## Selecting among crystals that contain cadmium by their maximum zone-centre phonon frequency without LO shift

Among 15 crystals that contain cadmium, we look for one with a maximum zone-centre phonon frequency without LO shift of 817 cm⁻¹, within 20 cm⁻¹, calculating the maximum zone-centre phonon frequency without LO shift with SevenNet-l3i5 in SevenNet for one candidate at a time.

The bulk modulus of each candidate is known from earlier calculations and is listed below.

```
candidate	structure	bulk modulus (GPa)
Sc2CdSnO6	P-6m2	126
CdHgTeS	P3m1	37
Cd2Cu2SeS3	Cm	57
Cd2GeSnO6	R3	152
CdAgN	P-6m2	75
ZnAl4CdO8	F-43m	183
Mg3Cd2Te3Se2	Cm	35
MgCd4O5	P6_3mc	99
SrCd2F6	P-3m1	85
ZnCd2CuO4	P3m1	109
Cd2HgF6	P-3m1	92
CdHg4Se5	Imm2	44
Cd4Hg2TeSe5	P3m1	41
MgZn2CdTe4	P3m1	38
MgCdPb2As4	I-4	49
```

Earlier results for crystals that contain cadmium show that those with a higher bulk modulus mostly have a higher maximum zone-centre phonon frequency without LO shift, and we use this to guide the choice among them. The first candidate is MgCdPb2As4, with a maximum zone-centre phonon frequency without LO shift of 233 cm⁻¹. The value lies below the target, so we move to ZnAl4CdO8, whose higher bulk modulus of 183 GPa should help. It gives 807 cm⁻¹. That result lies within the tolerance, which makes this crystal the one sought. The search took two runs in total.